Finding a target basal-plane lattice thermal conductivity at 300 K among crystals that contain aluminium

Search among 9 crystals that contain aluminium for a basal-plane lattice thermal conductivity at 300 K of 330 W/(m K), tolerance 2 W/(m K). Each candidate run separately with PET-OMat-S+D3(BJ) in UPET.

Below is the transverse speed of sound for every candidate, taken from earlier calculations.

```
candidate           transverse speed of sound (km/s)
Al2GaAsP2 (I-4m2)                               3.63
Al3As2P (P3m1)                                  3.53
Al7Sb3As4 (R3m)                                 2.87
Al2GaP2N (I-4m2)                                4.24
Al2BAsP2 (I-4m2)                                4.09
AlGaIn2As4 (P-4m2)                              2.42
AlGaIn2P4 (P-4m2)                               2.99
AlAgHg2Te4 (I-42m)                              1.44
AlN (wurtzite)                                  6.15
```

For crystals that contain aluminium, a higher transverse speed of sound mostly goes with a higher basal-plane lattice thermal conductivity at 300 K. That is from earlier results. We use it to pick the next candidate. First candidate: AlAgHg2Te4. Basal-plane lattice thermal conductivity at 300 K: 1 W/(m K). This is below the target, so a crystal with a higher transverse speed of sound is next: Al2GaP2N, with 4.24 km/s. It gives 34 W/(m K). Under target, so higher transverse speed of sound next. Candidate AlN, transverse speed of sound 6.15 km/s. Result: 329 W/(m K). So this crystal meets the target of 330 W/(m K). Search finished after three runs.